For BN (R3m), we look for the biaxial strain in the (0001) plane that brings the density to 2.404 g/cm³, allowing a tolerance of 0.007 g/cm³. Each run is an r2SCAN+rVV10 calculation in VASP. For this question, results are available only for -1, 0, +1 and +2 %.

The first run, at 0 %, gives 2.356 g/cm³. We know that stretching a crystal usually lowers its density. With the current value too low, this points to -1 % as the next setting, and the run there gives 2.405 g/cm³. This is within the tolerance, so the search ends here.